To find the biaxial strain in the (001) plane that gives MgMoPb2O6 (I4/m) a minimum direct gap of 3.177 eV (within 0.010 eV), I ran a series of GLLB-SC calculations in GPAW 26.7.0. The atomic positions and cell shapes were taken from a prior PBE relaxation. Of all the settings one might want, only -3, -2, -1 and 0 % can actually be computed.

I started at 0 %, which gives 3.254 eV. The first run used a setting at one end of the range, and its value came out too high. That leaves only the settings on one side, so the next run uses -2 %. It gives 3.092 eV. Fitting a straight line to the last two runs gives roughly -1.0 %. Taking the nearest available setting, -1 %, the result is 3.184 eV. That is within tolerance of the target, so the search stops here.